Which pressure gives YRh2Si2 (I4/mmm) a density of 7.54 g/cm³, within 0.01 g/cm³? To find out, we ran PBEsol calculations in VASP at several settings. The available settings for this search are 0, 2, 4 and 6 GPa, so the answer has to be taken from these alone.

A first calculation at 0 GPa gives a value of 7.30 g/cm³. Because pressure raises the density, a result that is too low tells us which side of the range to try next. We therefore choose 2 GPa and obtain 7.38 g/cm³. Drawing a straight line through the two most recent points gives roughly 6.0 GPa for the target. The closest setting we can use is 6 GPa, and it yields 7.54 g/cm³. This lies within the tolerance, which completes the search.